Calculations with PBE+D3 in VASP are used to find the thickness of a hydrogen-capped film with (110) faces at which SnC (zinc blende) has a band gap of 2.321 eV, to within 0.060 eV. Relaxation of the structures had been carried out beforehand with PBEsol. No settings other than 3.6, 5.3, 7.1 and 8.9 Å were considered in the runs.

The search is started at 7.1 Å, which gives 2.192 eV. The value is too low. Since one run does not show which way to go, a second run is made at 5.3 Å, giving 2.343 eV. This result lies within the tolerance, so no further runs are made.